At which biaxial strain in the (010) plane does the in-plane stress of W6Mo (Fmmm) reach 9.855 GPa, within 1.000 GPa? Calculations with EAM in LAMMPS answer this. Runs can be made at -2, -1, +1 and +2 % only.

A first calculation at +1 % yields 5.241 GPa. The last result was too low. In general, more stretching needs more tensile stress. This led to +2 % as the next setting, with a result of 9.902 GPa. This is within the tolerance, and the search ended. Between the runs, an interpolation puts exactly 9.855 GPa at about +1.99 %.